Task: find the strain along [1-100] under uniaxial stress at which the Fermi velocity of NbB2 (P6/mmm) reaches 8.37 ×10⁵ m/s, within 0.01 ×10⁵ m/s. Each trial is an SCAN calculation in VASP 6.6.1. For this exercise, the available settings are limited to 0, +0.5, +1 and +1.5 %.

A first calculation at +1.5 % yields 8.34 ×10⁵ m/s. Since the starting setting was an extreme one and its result came out too low, the search can only move in one direction. Trying +1 % gives 8.37 ×10⁵ m/s. This result lies within the tolerance, and the search ends here.